The question here is which of 8 crystals of space group R3m that contain nitrogen has a minimum direct gap of 0.16 eV, within 0.04 eV. We calculate the minimum direct gap for one candidate at a time, using WC in FLEUR. All structures used here were first relaxed with r2SCAN. The mean atomic mass is known beforehand for all candidates and is given in the following table.

```
candidate   mean atomic mass (u)
AlN                         20.5
GaInN2                      53.1
Sc2Ga2InN5                  41.4
YSc2Ga2N5                   38.8
Sc2GaIn2N5                  45.9
YSc2In2N5                   47.8
ScInN2                      46.9
Sc2AlIn2N5                  41.7
```

In crystals of space group R3m that contain nitrogen, as earlier results show, the minimum direct gap mostly decreases as the mean atomic mass becomes higher. This served as our guide in the search.

The first candidate is Sc2GaIn2N5, and its minimum direct gap comes out as 1.74 eV. Since the value is too high, the next choice is GaInN2, with a higher mean atomic mass of 53.1 u. Its result is 0.15 eV. This is the crystal we were looking for, so the search ends here.